## CoSi (P2_13): choice of share of Si replaced by Ge for a target formation energy

PBE calculations in the unnamed code are used to find the share of Si replaced by Ge that gives CoSi (P2_13) a formation energy of −0.604 eV/atom. A result within 0.020 eV/atom counts as a match. The choice of setting is limited to 0, 25, 50, 75 and 100 %.

First run: −0.193 eV/atom at 100 %. The search began at the end of the range. That first value was too high. So the remaining settings all lie on one side. Next comes 50 %, which gives −0.373 eV/atom.

The direction was right, the distance too short. A run at 0 % gives −0.605 eV/atom. The result meets the target within the tolerance. No further runs are needed. Interpolation between the runs puts an exact value of −0.604 eV/atom at about 0.2 %.